### Zn2Cd2SeS3 (R3m): strain along [0001] under uniaxial stress required for a target band gap

For Zn2Cd2SeS3 (R3m), the strain along [0001] under uniaxial stress giving a band gap of 0.244 eV within 0.010 eV is located with PBEsol calculations in VASP 6.6.1. Computations were restricted to -1.5, 0, +1.5 and +3 %.

At 0 %, the first run yields 0.445 eV. The result is above the target. To find the direction, a second run is made at +3 %, which gives 0.239 eV. The target of 0.244 eV is thus met within tolerance, after two runs. An interpolation between the runs puts exactly 0.244 eV at about +2.93 %.